# The strain along [11-20] under uniaxial stress at which AlBPN (P-6m2) reaches a target minimum direct gap

To find the strain along [11-20] under uniaxial stress giving AlBPN (P-6m2) a minimum direct gap of 0.785 eV (tolerance 0.001 eV), a series of HSE06@PBE calculations was carried out in GPAW. All structures used here had previously been relaxed with PBE+D3(BJ). Results can only be obtained for -2, -1, 0, +1 and +2 %.

At +2 %, the first calculation gives 0.871 eV. With the first result too high at an end of the range, only one side of the settings was left to try. Setting 0 % came next and yielded 0.785 eV. As this is within the tolerance around the target, the search ends.